Calculations with PBE, carried out in VASP 6.6.1 for one candidate after another, are used to find which of 12 crystals of space group Cmmm has a density of 4.7 g/cm³ within 0.2 g/cm³.

As a guide, the known mean atomic mass of each candidate is collected in the table that follows.

| candidate | mean atomic mass (u) |
|---|---|
| Ti5W | 70.53 |
| NaCl | 29.22 |
| PbTeS4 | 77.17 |
| Y3C2 | 58.15 |
| MgSe | 51.64 |
| MgS | 28.18 |
| Ag | 107.87 |
| MgO | 20.15 |
| Mg2Ga2O3 | 33.72 |
| KLaC | 63.34 |
| Na3TiPb | 64.81 |
| K2H | 26.40 |

Previous results for crystals of space group Cmmm indicate that a higher mean atomic mass mostly comes with a higher density. Candidates are chosen with this in mind.

A first calculation, for Mg2Ga2O3, yields a density of 3.2 g/cm³. The result lies below the target. The next candidate therefore has a higher mean atomic mass, namely MgSe at 51.64 u, and gives 3.2 g/cm³. This is too low, so a crystal with a higher mean atomic mass comes next: Ti5W, with 70.53 u. It gives 6.9 g/cm³. According to a straight line through the two most recent results, the target corresponds to a mean atomic mass of about 59.30 u. Of the crystals not yet calculated, Y3C2, with 58.15 u, lies nearest, and it gives 4.6 g/cm³. The crystal sought is therefore this one, found within the tolerance of the target after four runs.